The aim is to find the biaxial strain in the (010) plane at which MgCdF4 (Cmmm) has a strain normal to the plane of 1.35 %, within 0.10 %. Each run is a PBE calculation in VASP. The search is limited to the settings -3, -1.5, +1.5 and +3 %, since runs are possible there and nowhere else.

The first setting is -1.5 %, and it gives 0.63 %. So far the result is too low. It is known that a crystal that is stretched in a plane usually gets thinner across it. This points to -3 % as the next setting, which gives 1.28 %. That lies within the tolerance around the target of 1.35 %. The search stops here.